## Tuning the minimum direct gap of AlP (wurtzite) by varying the thickness of a film with (10-10) faces

We sought the thickness of a film with (10-10) faces at which the minimum direct gap of AlP (wurtzite) reaches 1.902 eV, within 0.001 eV. The minimum direct gap was calculated with vdW-DF-cx in Quantum ESPRESSO. All structures were first relaxed with PBE. Only 6.7, 10.1, 13.5 and 16.8 Å are available as settings for the runs.

At 13.5 Å, the result is 1.905 eV. This is too high. To find the direction, we made a second run at 10.1 Å, which gives 1.927 eV. Since the result moved away from the target, we tried 16.8 Å instead. It gives 1.902 eV. With 1.902 eV at 16.8 Å, the target is met after three runs.